### Electron affinity as a criterion for choosing among films with (010) faces

Among 10 films with (010) faces, one is sought whose electron affinity equals 5.529 eV to within 0.090 eV. Candidates are calculated in turn with r2SCAN+D3(BJ), using the unnamed plane-wave code. All structures used here were first relaxed with PBEsol.

The band gap of each candidate, known from earlier calculations, is listed in the table below.

| candidate | crystal structure | film | band gap (eV) |
|---|---|---|---|
| AlGa2In3As3P3(010) | Cm | 6.1 Å | 0.672 |
| CaZrS3(010) | Pnma | 7.4 Å | 1.651 |
| Sc3AlN4(010) | C2/m | 7.7 Å | 0.890 |
| GeSn2N4(010) | P2_1/m | 8.3 Å | 0.402 |
| MgZnCdO3(010) | Cm | 6.6 Å | 1.868 |
| GaInN2(010) | Cm | 8.4 Å | 1.091 |
| NbVO4(010) | P2_1/c | 4.7 Å | 0.592 |
| AlGaIn2As3P(010) | Cm | 10.3 Å | 1.168 |
| CdSbS2Br(010) | C2/m | 5.9 Å | 1.327 |
| RbTlTe(010) | Pnma | 5.1 Å | 1.790 |

The choice follows a trend seen in earlier results for films with (010) faces, in which a larger band gap mostly goes with a smaller electron affinity.

CaZrS3(010) is calculated first and gives 4.011 eV.

This is too low, so a crystal with a smaller band gap is taken next: GaInN2(010), whose band gap is 1.091 eV. It gives 4.556 eV.

Being too low, this result points to a crystal with a smaller band gap. The choice falls on AlGa2In3As3P3(010) (0.672 eV), which yields 4.766 eV.

As the result falls short of the target, the next candidate should have a smaller band gap. GeSn2N4(010), with 0.402 eV, gives 5.484 eV.

This value agrees with the target of 5.529 eV within the tolerance, so this crystal is the one sought.